We ask at which biaxial strain in the (001) plane the volume per atom of GeFe2O4 (spinel) reaches 11.034 Å³, within 0.020 Å³. We answer this with PBE calculations in the unnamed code. Calculations are available only at 0, +1.2, +2.4 and +3.6 %.

At 0 %, the first calculation yields 10.787 Å³. The result to date is too low. The next step follows from the fact that stretching a crystal usually gives it more volume. Setting +1.2 % gives 10.908 Å³. The last two runs define a straight line. This line meets the target at about +2.4 %. We use +2.4 %, the nearest available setting, and obtain 11.031 Å³. The search is complete after three runs, as this result lies within the tolerance.